Finding a target mean nearest-neighbour distance among crystals that contain lithium

Among 12 crystals that contain lithium, we want one whose mean nearest-neighbour distance is 3.10 Å, within 0.04 Å. The mean nearest-neighbour distance is calculated for each candidate in turn, with rev-vdW-DF2 in CP2K 2026.2. The mean atomic mass of each candidate is already known and is listed below.

```
candidate  structure  mean atomic mass (u)
BaLiSb         P-6m2                    89
Li3As          Fm-3m                    24
LiTa2AgS6       Cmmm                    67
Li3Bi          Fm-3m                    57
LiTlO2      I4_1/amd                    61
LiTiO2          R-3m                    22
Li2AlRh        F-43m                    36
Li2Cu            R3m                    26
LiBS2          I-42d                    20
LiO         P6_3/mmc                    11
KLiTe         P4/nmm                    58
LiPd2Sn      Heusler                    85
```

Within crystals that contain lithium, the mean nearest-neighbour distance is mostly larger when the mean atomic mass is higher, based on earlier results. We lean on that here.

Starting with LiTlO2, we get a mean nearest-neighbour distance of 2.29 Å.

The result is below target, so a higher mean atomic mass is called for. LiPd2Sn has 85 u and comes out at 2.76 Å.

Since the value is too low, we try BaLiSb, which has a higher mean atomic mass of 89 u. Result: 3.08 Å.

So this is the one, and the search ends here.